To find which of 11 crystals that contain niobium reaches a maximum zone-centre phonon frequency without LO shift of 765.0 cm⁻¹ (within 10.0 cm⁻¹), candidates were run one by one with PET-OMat-S in UPET.

The table below lists the mean nearest-neighbour distance of each candidate, taken from earlier calculations.

| candidate | mean nearest-neighbour distance (Å) |
|---|---|
| Ti2NbCN2 (I4/mmm) | 2.13 |
| HfNbVIrO8 (Pmmm) | 2.01 |
| HfTi3NbN5 (I4mm) | 2.14 |
| NbCo4W (F-43m) | 2.49 |
| HfNb2CN2 (Immm) | 2.21 |
| Nb2AlAsS4 (P-3m1) | 2.46 |
| Nb3WO8 (Cmmm) | 2.05 |
| TaNb2C3 (P-6m2) | 2.27 |
| TaNbO4 (P-42_1m) | 2.01 |
| HfNbCN (I4_1md) | 2.24 |
| HfTi2Nb3C6 (C2/m) | 2.20 |

Among crystals that contain niobium, a larger mean nearest-neighbour distance has mostly gone with a lower maximum zone-centre phonon frequency without LO shift in earlier results, and the search uses this as a guide. Starting with HfNbCN gives a maximum zone-centre phonon frequency without LO shift of 609.2 cm⁻¹. That is too low, so a crystal with a smaller mean nearest-neighbour distance is next: HfNbVIrO8, with a mean nearest-neighbour distance of 2.01 Å. It gives 762.3 cm⁻¹. The crystal meets the requirement, so no further candidates are checked. Total: two runs.